## Choice of strain along [0001] under uniaxial stress for a target minimum direct gap in MgBe2N2 (P-3m1)

At what strain along [0001] under uniaxial stress does MgBe2N2 (P-3m1) have a minimum direct gap of 4.76 eV, to within 0.02 eV? I find out with calculations in FLEUR, using PBEsol. Only the settings -1, -0.5, 0, +0.5 and +1 % are open to calculation.

I start at 0 % and obtain 4.96 eV. That is too high, and one run does not show which way to go, so I make a second run at -0.5 %. It gives 5.05 eV. A linear estimate from the last two runs puts the target near +1.11 %. I run at +1 %, the closest available setting, and get 4.77 eV. The result falls inside the tolerance, and I stop the search at this point.

I list all runs described above in the order in which I made them.

| strain (%) | minimum direct gap (eV) |
|---|---|
| 0 | 4.96 |
| -0.5 | 5.05 |
| 1 | 4.77 |